Setting share of Na replaced by K to obtain a target volume per atom for NaH (rock salt)

The question was which share of Na replaced by K gave NaH (rock salt) a volume per atom of 13.866 Å³, within 0.400 Å³. It was answered with calculations using PBEsol in Quantum ESPRESSO. The workflow allowed runs at 0, 25, 50, 75 and 100 % and at no other settings.

The first run, at 25 %, gave 16.094 Å³. As the value exceeded the target and one run could not show the direction, a second run was made at 0 %. It returned 13.757 Å³. The result lay close enough to the target of 13.866 Å³, so the search stopped here.